### Target minimum direct gap of GaInP2 (R3m): scan over biaxial strain in the (0001) plane

The question was at which biaxial strain in the (0001) plane the minimum direct gap of GaInP2 (R3m) would come to 0.422 eV, with a tolerance of 0.007 eV. Calculations with LDA (VWN) in FLEUR MaX-R8.1 were used to answer it. Before these calculations, the structures were relaxed with PBE. Only the settings -2, -1, 0, +1 and +2 % were accessible to the calculations.

Starting at 0 %, the calculation returned 0.344 eV. Because the value was too low and one run could not tell the direction, the next run was placed at +1 %. It gave 0.307 eV. A straight line through the last two runs reached the target at about −2.1 %. The nearest available setting was −2 %, which gave 0.421 eV. This met the requirement, and no further runs were made.